Calculations with MACE-MPA-0 in MACE were used to find which of 11 crystals that contain scandium has a transverse speed of sound of 3.80 km/s, within 0.08 km/s. We calculated one candidate at a time.

For each candidate, the volume per atom has been calculated previously. The values are collected below.

\begin{tabular}{lr}
\hline
candidate & volume per atom (Å³) \\
\hline
ScInN2 (R-3m) & 12.17 \\
ScZnAu6 (Cm) & 17.79 \\
Sc2GaAuGe2 (Pmm2) & 18.67 \\
Sc2AsSe (R-3m) & 20.65 \\
Y2Sc2O (P4/mmm) & 21.89 \\
Sc5Ga2N7 (C2/m) & 10.96 \\
Y2Sc2AlInSb6 (P2/m) & 27.52 \\
TmSc (WC type) & 27.32 \\
Sc2AlGa3PN5 (P3) & 13.55 \\
Sc3InO6 (R-3) & 12.32 \\
ScInO3 (R32) & 12.65 \\
\hline
\end{tabular}

The search is guided by a trend seen in earlier results for crystals that contain scandium. In these, a larger volume per atom is mostly accompanied by a lower transverse speed of sound. For the first candidate, Sc2GaAuGe2, the transverse speed of sound came out as 1.96 km/s. The value was too low. The next candidate, Sc5Ga2N7, has a smaller volume per atom of 10.96 Å³, and it gave 4.85 km/s. Drawing a straight line through the last two results gives a volume per atom of about 13.76 Å³ for the target. We chose Sc2AlGa3PN5, at 13.55 Å³, and obtained 3.34 km/s. The last two results define a straight line that reaches the target at a volume per atom of about 12.76 Å³. The nearest remaining candidate, ScInO3 with 12.65 Å³, gave 3.54 km/s. To raise the result, the next candidate needed a smaller volume per atom. ScInN2, with 12.17 Å³, gave 3.83 km/s. It is therefore the crystal that was looked for. The search required five runs.